The aim is to find, among 11 carbon-doped crystals, a crystal whose maximum gap near the Fermi level equals 0.5 eV to within 0.1 eV. Candidates are evaluated successively by LDA calculations with GPAW. For each candidate, the change in volume per atom has been determined in earlier calculations. These values are collected below.

\begin{tabular}{lrrr}
\hline
candidate & crystal structure & defect & change in volume (\%) \\
\hline
GaN & zinc blende & C-doped, cell of 32 atoms & 0.664 \\
Al3As2P & Imm2 & C-doped, cell of 30 atoms & -3.634 \\
Al4AsP3 & Amm2 & C-doped, −1.2\% biaxial strain in the (001) plane, cell of 32 atoms & -2.800 \\
Si5GeN8 & Pm & C-doped, cell of 42 atoms & 0.952 \\
AlBAs2 & R3m & C-doped, cell of 28 atoms & -4.963 \\
MgGeN2 & Pna2\_1 & C-doped, cell of 32 atoms & 1.044 \\
Ge3N4 & P31c & C-doped, cell of 28 atoms & 0.707 \\
GaAlAs2 & P-4m2 & C-doped, cell of 32 atoms & -3.921 \\
Ge5SnN8 & R-3m & C-doped, cell of 28 atoms & 0.884 \\
Si3N4 & I-43d & C-doped, cell of 28 atoms & 1.165 \\
Si9Ge3N16 & P1 & C-doped, cell of 28 atoms & 1.499 \\
\hline
\end{tabular}

Earlier results for carbon-doped crystals show that those with a larger change in volume per atom mostly also have a larger maximum gap near the Fermi level. This tendency guides the choice of candidates.

The first candidate is C-doped Ge5SnN8, with a calculated maximum gap near the Fermi level of 1.0 eV. With the result too high, C-doped GaN is selected for its smaller change in volume per atom (0.664 %). Its calculated value is 1.7 eV. For C-doped GaN, the value departed from the target against expectation, so the change in volume per atom alone does not determine the outcome. The search proceeds nonetheless. With the result too high, C-doped Al4AsP3 is selected for its smaller change in volume per atom (-2.800 %). Its calculated value is 1.3 eV. The value lies above the target. The next candidate, C-doped GaAlAs2, has a smaller change in volume per atom of -3.921 % and gives 1.0 eV. This result is too high, so a crystal with a smaller change in volume per atom is chosen next: C-doped AlBAs2, with a change in volume per atom of -4.963 %. It gives 0.5 eV. This crystal is therefore the one sought, and the search ends after five runs.